**Effective hole mass as the selection criterion among crystals of space group R3**

Which of 9 crystals of space group R3 has an effective hole mass of 0.64 mₑ, within 0.07 mₑ? To answer this, PBE calculations in Quantum ESPRESSO 7.5 were run for one candidate at a time. The band gap of each candidate was known from earlier calculations and is listed below.

```
candidate       band gap (eV)
AlGa5N6                 2.099
CaSc2ZrO6               4.321
MgSeO                   1.383
AlB6Sb7                 0.759
Sc2AlGa3In2O12          2.824
NaLiTaNbS6              0.943
NaLiNb2Se6              0.547
Al3GaS6                 1.861
Mg2TiGeO6               3.191
```

Earlier data on crystals of space group R3 linked a larger band gap with a larger effective hole mass in most cases. This relation, limited to crystals of space group R3, directed the search.

The first candidate was NaLiTaNbS6, with a calculated effective hole mass of 1.09 mₑ. Since the value exceeded the target, NaLiNb2Se6 was chosen for its smaller band gap of 0.547 eV. Its result was 0.67 mₑ. With this result inside the tolerance, the crystal was identified and no further candidates were examined. The search used two runs.